Calculations with PBE+D3(BJ) in CP2K 2026.2 are used to find the share of In replaced by Ga at which the density of In2SbP (P-4m2) comes to 5.05 g/cm³, within 0.01 g/cm³. For this question the available settings are 0, 25, 50, 75 and 100 %. No other values can be computed.

At 50 %, the first run yields 5.12 g/cm³. The value is above the target, and a single run does not show which way to go. A second run at 25 % gives 5.19 g/cm³. Following a straight line through the last two runs, the target lies near 75 %. The next run uses 75 %, the nearest setting, and gives 5.05 g/cm³. This is within the tolerance of the target, so the search ends after three runs.